This memo covers a search through 12 crystals of space group Cm for a volume per atom of 12.2 Å³, with a tolerance of 0.2 Å³. I run PBE+U calculations in VASP 6.6.1 on one candidate at a time.

For each candidate I already have the mean atomic mass:

| candidate | mean atomic mass (u) |
|---|---|
| Ti2Nb6MnO21 | 34.80 |
| Ti3FeBi5O15 | 61.85 |
| V2CuAgO4 | 42.16 |
| V5Bi3O14 | 50.26 |
| Co3BAsO7 | 31.21 |
| Mg3FeRh8O16 | 43.14 |
| LiV6O15 | 25.12 |
| K4Eu2SnBi4 | 128.63 |
| Ba5V2SbO10 | 59.46 |
| MgZn8NiO10 | 38.30 |
| Mn2CrAsO7 | 31.71 |
| Mg2Zn7NiO10 | 36.25 |

Earlier results for crystals of space group Cm show that those with a higher mean atomic mass mostly have a larger volume per atom. I used this to guide the choice.

The first candidate is V2CuAgO4, with a volume per atom of 12.5 Å³.

The value lies above the target, which points to a lower mean atomic mass. The next candidate is MgZn8NiO10, with 38.30 u, and it yields 12.3 Å³.

That matches the target of 12.2 Å³, and the search ends after two runs.